Which of 14 crystals of three elements has a bulk modulus of 160.8 GPa, within 8.0 GPa? The bulk modulus is calculated with PET-MAD-S 1.6 in UPET, one candidate at a time. From previous calculations, the mean nearest-neighbour distance of every candidate is known. The table lists them.

| candidate | structure | mean nearest-neighbour distance (Å) |
|---|---|---|
| TaW2Mo | Pmmm | 2.762 |
| LuSc2F9 | Cmmm | 2.025 |
| Cu3SeS2 | P3m1 | 2.259 |
| La2Se2S | P-6m2 | 2.916 |
| HfGeO4 | I4_1/a | 1.831 |
| NaAuSe | P6_3/mmc | 2.794 |
| HfSi5N8 | I-4 | 1.754 |
| Zr3HfN4 | R-3m | 2.276 |
| Ba2AuP | Heusler | 3.411 |
| Cu4BrCl3 | P3m1 | 2.322 |
| Sc4AsN3 | Cm | 2.163 |
| ZnAg3Pt4 | I4/mmm | 2.788 |
| Ru2AsP | Pmn2_1 | 2.386 |
| Rb2LiAu3 | P-3m1 | 3.049 |

In earlier results for crystals of three elements, a lower bulk modulus mostly came with a larger mean nearest-neighbour distance, so the mean nearest-neighbour distance serves as a guide.

We start with TaW2Mo. Its bulk modulus comes out at 203.1 GPa.

The result is above the target. Moving to a larger mean nearest-neighbour distance, we try Rb2LiAu3 (3.049 Å), which gives 21.0 GPa.

A straight line through the last two results puts the target at a mean nearest-neighbour distance of about 2.829 Å. Of the crystals left, NaAuSe comes nearest, at 2.794 Å, and gives 41.0 GPa.

Too low, so the next pick has a smaller mean nearest-neighbour distance. That is ZnAg3Pt4, at 2.788 Å, and it comes out at 160.7 GPa.

This is the crystal we were looking for, found after four runs.